## The biaxial strain in the (11-20) plane that gives GaP (wurtzite) a chosen minimum direct gap

At which biaxial strain in the (11-20) plane does the minimum direct gap of GaP (wurtzite) reach 1.698 eV? A deviation of 0.020 eV is allowed. The runs use HSE06@PBE in GPAW. The geometries were not relaxed in this step. They had been relaxed with PBEsol before. The settings at which a calculation may be performed are restricted to 0, +1.5, +3 and +4.5 %.

The search begins at 0 %. There the value is 2.162 eV.

The first value was too high. It came from a setting at the end of the range. Every other setting lies on the same side. We try +1.5 % and get 2.109 eV.

Progress, but not enough. The next run goes further, to +3 %. The result is 2.019 eV.

The value moved toward the target. It did not reach it. A run at +4.5 %, further in the same direction, gives 1.690 eV.

The value is close enough to the target. No further runs are needed.

The runs can be interpolated. They place the exact value of 1.698 eV near +4.46 %.